Which of 10 single layers that contain sulfur had an electron affinity of 5.53 eV, within 0.08 eV? The electron affinity was calculated for one candidate at a time with r2SCAN in VASP 6.6.1. All crystal structures had been relaxed beforehand using PBEsol. Previous calculations supplied the starting point, namely the band gap of each candidate, listed here.

| candidate | band gap (eV) |
|---|---|
| Zr3HfSe6S2 | 0.731 |
| GeS | 1.596 |
| Ti2Se3S | 0.675 |
| ZrHf2SeS5 | 1.332 |
| Hf3SnS8 | 0.494 |
| Bi2Sb2Te2SeS3 | 1.350 |
| Bi4Sb2Te3S6 | 0.918 |
| As2S3 | 2.256 |
| Zr2Hf4Se7S5 | 0.986 |
| Hf2Se3S | 0.876 |

Previous calculations on single layers that contain sulfur had shown a tendency for the electron affinity to be smaller when the band gap was larger. That tendency guided which candidate came next.

1. Zr3HfSe6S2 was calculated first. Its electron affinity came to 5.22 eV.
2. Since the value was below the target, Hf3SnS8 was tried next, with a smaller band gap of 0.494 eV. The result was 6.29 eV.
3. According to a linear estimate, the target corresponded to a band gap of about 0.662 eV. The best match left was Ti2Se3S, at 0.675 eV, giving 5.68 eV.

The search ended without a match. Judging by the results so far and the rule that had guided the search, the crystal we wanted should have had a band gap between 0.675 eV and 0.731 eV, yet none of the untried candidates fell in that range. The closest result, after three runs, was that of Ti2Se3S, at 5.68 eV.